# Screening crystals that contain silicon by density of states near the Fermi level

We look for a density of states near the Fermi level of 0.481 states/eV per atom, within 0.010 states/eV per atom, among 10 crystals that contain silicon. One crystal is calculated at a time. The method is r2SCAN+SOC, and the program is the unnamed code.

Previously calculated values of the mean nearest-neighbour distance are shown below. Each row is one candidate.

| candidate | structure | mean nearest-neighbour distance (Å) |
|---|---|---|
| TiTaSi4 | F222 | 2.534 |
| TiMoSi4 | F222 | 2.503 |
| MoSiC2 | R3m | 1.929 |
| NbSiC2 | R3m | 1.960 |
| VSiC2 | R3m | 1.905 |
| TiNbSi4 | F222 | 2.540 |
| WSiC2 | R3m | 1.929 |
| CuSiP2 | I-42d | 2.256 |
| TiWSi4 | F222 | 2.500 |
| SiSnP2 | I-42d | 2.402 |

For crystals that contain silicon, earlier data link mean nearest-neighbour distance and density of states near the Fermi level in opposite directions. A larger mean nearest-neighbour distance mostly comes with a lower density of states near the Fermi level. The search follows this link. The search starts with MoSiC2. The result is 0.359 states/eV per atom. This lies below the target. Next is VSiC2, whose mean nearest-neighbour distance is smaller, at 1.905 Å. Its result is 0.488 states/eV per atom. This crystal is the one that was searched for.